**Finding the share of Ga replaced by Al that gives Ga2In2AsP3 (R3m) the wanted density**

The goal is a density of 4.409 g/cm³, within 0.040 g/cm³, for Ga2In2AsP3 (R3m). The setting to adjust is the share of Ga replaced by Al, and each run uses PBE in VASP. The settings that can be run are 0, 25, 50, 75 and 100 %, and nothing in between.

At 50 %, the first run gives 4.225 g/cm³.

With the result below the target and only one run done, the direction is unclear. A run at 75 % gives 4.048 g/cm³.

Drawing a straight line through the last two results gives an estimate of about 24 %. We run at 25 %, the nearest available setting, and get 4.402 g/cm³.

Since this is within the tolerance, no further runs are needed. In total the search took three runs.